The aim is to find, among 11 films that contain tantalum, a crystal whose ionisation energy is 7.78 eV to within 0.10 eV. Candidates were calculated one after another using PBEsol in GPAW 26.7.0. The table below gives, for each candidate, the band gap obtained in earlier calculations.

```json
[
  {"candidate": "TaInSe2S2(001)", "crystal structure": "P2_1/c", "film": "12.7 Å", "band gap (eV)": 0.2},
  {"candidate": "LuTaO4(010)", "crystal structure": "P2/c", "film": "16.2 Å", "band gap (eV)": 4.0},
  {"candidate": "TaGe2Sb(11-20)", "crystal structure": "R3m", "film": "3.7 Å", "band gap (eV)": 0.5},
  {"candidate": "Ta3N5(001)", "crystal structure": "Cmcm", "film": "10.2 Å", "band gap (eV)": 1.2},
  {"candidate": "TaCrO4(110)", "crystal structure": "I4_1md", "film": "4.7 Å", "band gap (eV)": 0.8},
  {"candidate": "LaTaSi2O8(100)", "crystal structure": "I-4m2", "film": "3.4 Å", "band gap (eV)": 1.8},
  {"candidate": "TaVCdO6(010)", "crystal structure": "Cm", "film": "7.4 Å", "band gap (eV)": 2.4},
  {"candidate": "MgTa2O6(010)", "crystal structure": "Pmn2_1", "film": "11.0 Å", "band gap (eV)": 3.6},
  {"candidate": "TaPO5(100)", "crystal structure": "P4/nmm", "film": "12.9 Å", "band gap (eV)": 2.7},
  {"candidate": "Na2TaNbO6(11-20)", "crystal structure": "R-3", "film": "8.2 Å", "band gap (eV)": 2.5},
  {"candidate": "TaSi2C3(11-20)", "crystal structure": "P3m1", "film": "6.3 Å", "band gap (eV)": 0.2}
]
```

Earlier results for films that contain tantalum show that those with a larger band gap mostly have a higher ionisation energy. This tendency guides the choice of the next candidate.

1. The first candidate is TaInSe2S2(001), whose ionisation energy comes out as 5.82 eV.
2. The value lies below the target. TaVCdO6(010), whose band gap is larger at 2.4 eV, is therefore calculated next and gives 6.81 eV.
3. The next candidate is MgTa2O6(010), selected for its larger band gap of 3.6 eV, since the previous value was too low. Its result is 7.26 eV.
4. As the result falls short of the target, the search moves to a larger band gap. The next candidate, LuTaO4(010) (4.0 eV), yields 7.72 eV.

The result falls within the tolerance, so this crystal is the one that was looked for, and the search ends after four runs.